The aim is to find, among 15 crystals that contain silver, a crystal whose maximum zone-centre phonon frequency without LO shift is 377.24 cm⁻¹ to within 50.00 cm⁻¹. Each candidate is calculated in turn with PET-OMat-S using UPET 0.3.1. The mean atomic mass, known beforehand for all candidates, is given in the table below.

| candidate | mean atomic mass (u) |
|---|---|
| NaAgH2S2 (Pccm) | 32.83 |
| Ni4CuAgSn2 (P4/mmm) | 80.45 |
| Ni3Ag4Mo (R3m) | 87.94 |
| K2FeAgH6 (P4/mmm) | 24.80 |
| Al2CuAg2 (R3m) | 66.65 |
| AgSnN (P6_3mc) | 80.20 |
| HfTiAg3 (P4mm) | 109.99 |
| AlCu3Ag (R3m) | 65.10 |
| TiAlAg2 (P4/mmm) | 72.65 |
| NiAgRu2 (R-3m) | 92.18 |
| Ag4Pt (Im-3m) | 125.31 |
| TaCoAgRu (Pmmm) | 112.21 |
| MgInAg2 (Heusler) | 88.72 |
| LiCdAgSiSe4 (I-4) | 71.40 |
| MgScAg2 (Heusler) | 71.25 |

For crystals that contain silver, earlier results show that the maximum zone-centre phonon frequency without LO shift is mostly lower where the mean atomic mass is higher, so the search follows that trend. For the first candidate, K2FeAgH6, the calculated maximum zone-centre phonon frequency without LO shift is 1577.91 cm⁻¹. Being too high, this calls for a candidate with a mean atomic mass that is higher. TiAlAg2, at 72.65 u, gives 223.03 cm⁻¹. Drawing a straight line through the two most recent results suggests a mean atomic mass near 67.20 u, so the next candidate is Al2CuAg2, with 66.65 u, which yields 346.55 cm⁻¹. This is the crystal we were looking for, so the search stops here.